Searching crystals of space group I4mm for a chosen elastic constant C44

Among 8 crystals of space group I4mm, one with an elastic constant C44 of 33.7 GPa is sought. The tolerance is 4.0 GPa. Calculations run one by one with GPAW and PBEsol.

Earlier calculations give the formation energy of each candidate. The table lists these values.

| candidate | formation energy (eV/atom) |
|---|---|
| Ca4SbAsO | -1.705 |
| ZrHfZn | -0.178 |
| YVAl6 | -0.277 |
| AlNiCu | -0.350 |
| BaSrTiO4 | -3.079 |
| ZrIrSi3 | -0.586 |
| SrPdGe3 | -0.612 |
| WSiGe | -0.216 |

The choice of candidate follows a rule for crystals of space group I4mm. In earlier results, a higher formation energy mostly came with a higher elastic constant C44.

The first candidate is YVAl6. Its elastic constant C44 comes out as 78.1 GPa. The value is too high. The search moves to a lower formation energy. For Ca4SbAsO, with -1.705 eV/atom, the result is 33.4 GPa. The crystal matches the target within the tolerance. No further candidates are needed.